Among 10 crystals that contain iron, we look for one with a net spin moment per atom of 0.37 μB, to within 0.06 μB. Each candidate is calculated in turn with revPBE, using GPAW. Before these calculations, the structures had been relaxed with a different method, PBEsol. Before choosing, we list the density of states near the Fermi level of each candidate, which earlier calculations have already provided.

| candidate | DOS within 0.2 eV of the Fermi level (states/eV per atom) |
|---|---|
| Fe2Co3Pt (Cmmm) | 0.81 |
| FeMoB (P-62m) | 0.48 |
| Fe4Si3Pb (R3) | 0.82 |
| MnFeSb2O6 (R3) | 0.33 |
| FeSi (rock salt) | 1.38 |
| AlFe (CsCl type) | 1.05 |
| MnFe3N (Pm-3m) | 1.13 |
| Fe3Pd (P-6m2) | 1.23 |
| FeW3 (R-3m) | 0.76 |
| FeCo3 (P4/mmm) | 1.03 |

For crystals that contain iron, earlier results suggest that where the density of states near the Fermi level is higher, the net spin moment per atom is mostly larger as well. That points us toward the next candidate.

The first candidate is Fe4Si3Pb, and its net spin moment per atom comes out as 0.52 μB. Too high. The next candidate, Fe2Co3Pt, has a lower density of states near the Fermi level of 0.81 states/eV per atom and gives 1.83 μB. With Fe2Co3Pt, the value went the wrong way despite the rule of thumb. Evidently the density of states near the Fermi level is not the only factor, and the search goes on. We are above the target, so we move to a lower density of states near the Fermi level and take FeMoB (0.48 states/eV per atom). The result is 0.42 μB. This is the crystal we were looking for, and the search ends here.